Screening crystals that contain germanium for a target effective hole mass

Sought here is a crystal among 10 crystals that contain germanium with an effective hole mass of 0.490 mₑ, within 0.070 mₑ. Values come from PBEsol in VASP, one candidate at a time. Each candidate's band gap, known from earlier calculations, is shown in the table.

| candidate | structure | band gap (eV) |
|---|---|---|
| K6Au2Si3Ge5 | Pm | 0.59 |
| MgGeO3 | C2/c | 2.59 |
| TiPdGe | half-Heusler | 0.70 |
| Rb2Ge2I3Br3 | Cm | 0.45 |
| ZrNiGe | half-Heusler | 0.70 |
| Cd2Ag4GeSnS8 | Pm | 0.36 |
| Ge3SnO8 | Immm | 1.18 |
| ZrHfGeSnO8 | Pmmm | 1.30 |
| Zn3In2GeO8 | Cm | 0.79 |
| Si3GeO8 | P2 | 4.18 |

For crystals that contain germanium, a larger band gap has mostly gone with a larger effective hole mass in earlier results. The choice is guided by that.

With MgGeO3 as the starting point, the result is 2.027 mₑ. With the value too high, TiPdGe is tried next for its smaller band gap of 0.70 eV. Result: 0.836 mₑ. That is too high, so a crystal with a smaller band gap is next: Cd2Ag4GeSnS8, whose band gap is 0.36 eV. It gives 0.230 mₑ. From the last two results, a straight line points to a band gap near 0.51 eV. Running Rb2Ge2I3Br3, at 0.45 eV, gives 0.052 mₑ. This time the rule fails: Rb2Ge2I3Br3 moves away from the target, so more than band gap is at play. The search proceeds. With the value too low, K6Au2Si3Ge5 is tried next for its larger band gap of 0.59 eV. Result: 0.497 mₑ. After five runs, K6Au2Si3Ge5 gives 0.497 mₑ, which meets the target of 0.490 mₑ.